The search covers 14 crystals of space group P3m1 for an elastic constant C12 of 172 GPa, within 6 GPa. Each candidate is run separately with MACE-MPA-0 in MACE. Earlier calculations give the volume per atom of each candidate:

```
candidate	volume per atom (Å³)
Co2NiRu	11.8
AlB2Sb2P	18.6
Si5GeSnC5	12.7
CoNi3PtGe	12.3
Si4Ge2PbC3	15.6
ZnCuO2	12.1
HfTiCrN3	9.8
Al2GaBN4	9.7
NiIr2Mo2Si4	15.7
Ni3PtRu3Ge4	14.2
LaLuY2O6	14.2
InCo3CuAg	13.9
Ga6AsN5	13.1
In3SbP2	29.6
```

For crystals of space group P3m1, earlier results suggest that the elastic constant C12 is mostly lower where the volume per atom is larger, so the choice follows the volume per atom.

Al2GaBN4 comes first. Its elastic constant C12 is 240 GPa. The result is too high. Next comes Si4Ge2PbC3, whose volume per atom is larger (15.6 Å³). It gives 72 GPa. A straight line through the last two results puts the target at a volume per atom of about 12.1 Å³. Of those left, ZnCuO2 comes nearest (12.1 Å³) and gives 124 GPa. To go up, the next choice is HfTiCrN3, whose volume per atom of 9.8 Å³ is smaller. It gives 168 GPa. The result meets the target of 172 GPa, which ends the search with this crystal.